Dependence of the lattice parameter a of BiSbO4 (P-4m2) on pressure

Target: lattice parameter a of BiSbO4 (P-4m2) equal to 3.711 Å (tolerance 0.004 Å). Varied: pressure. Method: PBE, CP2K. The permitted settings are 0, 4, 8 and 12 GPa. No other values can be requested.

A first calculation at 12 GPa gives 3.689 Å. Value so far: too low. Physically, pressure usually shortens the lattice parameters. The search therefore moves to 4 GPa, with the result 3.741 Å. The last two runs, joined by a straight line, give an estimate of 8.6 GPa. At 8 GPa, the nearest setting available, the result is 3.713 Å. This is within the tolerance, and the search ends.